SiH (P-3m1): the biaxial strain in the (0001) plane for a given minimum direct gap

The question is which biaxial strain in the (0001) plane brings the minimum direct gap of SiH (P-3m1) to 2.50 eV within 0.01 eV. It is answered by runs with r2SCAN+D3(BJ) in VASP 6.6.1. Results can be obtained at -3, -2, -1 and 0 % only.

The first run is at 0 % and gives 2.42 eV. The first run used an end setting. Its result is too low. So the remaining candidates all lie on one side. The run at −1 % comes next. It yields 2.49 eV. The result is close enough to the target. No further runs are needed.